Search for the pressure that gives FeSe2 (Pnnm) a target lattice thermal conductivity at 300 K

The question is at which pressure the lattice thermal conductivity at 300 K of FeSe2 (Pnnm) reaches 36.29 W/(m K), within 0.50 W/(m K). Calculations with PBEsol in VASP answer it. Calculations can be performed at 0, 2, 4 and 6 GPa and at no other setting.

The search starts at 0 GPa. The result is 29.92 W/(m K).

Run 1 used the outermost setting. The value was below the target. Settings past this end do not exist. The search therefore continues inward with 4 GPa. This run gives 35.99 W/(m K). This matches the target of 36.29 W/(m K) closely enough. The search ends.